## Searching films with (001) faces for a given ionisation energy

Here the task is to find, among 14 films with (001) faces, a crystal whose ionisation energy is 7.176 eV, with a tolerance of 0.200 eV. Each candidate is calculated separately with PBEsol, running SIESTA 5.4.2. Before these calculations, the structures had been relaxed with another method, namely r2SCAN.

I start from the band gap of the candidates, which is known from earlier calculations:

```
candidate,crystal structure,film,band gap (eV)
Ta2O5(001),C2/c,13.4 Å,2.80
YWN3(001),C2/c,5.8 Å,1.70
ZnSb(001),Pbca,8.1 Å,0.65
AgReO4(001),I4_1/a,11.3 Å,1.98
Sc2AlN3(001),I4/mmm,6.5 Å,0.65
Cu2S(001),P4_32_12,5.2 Å,1.28
LuVO4(001),I4_1/a,5.5 Å,2.95
Sr2PdO3(001),Immm,12.7 Å,0.21
Y2HfO5(001),Cmcm,16.1 Å,3.55
NaSb(001),P2_1/c,5.5 Å,1.24
TaInO4(001),P2/c,5.2 Å,2.63
MgZnO2(001),I4_1/amd,4.3 Å,1.51
MgH2(001),rutile,9.0 Å,3.26
HfTiO4(001),C2/m,19.4 Å,3.13
```

For films with (001) faces, I know from earlier results that the ionisation energy mostly rises with the band gap. Where I need a higher ionisation energy, I pick a candidate whose band gap is larger.

1. I start with Cu2S(001), whose ionisation energy comes out at 4.699 eV.
2. The value falls short, so I look for a larger band gap and pick LuVO4(001), at 2.95 eV. Its result is 7.270 eV.

The result for LuVO4(001) is 7.270 eV, which meets the target of 7.176 eV after two runs.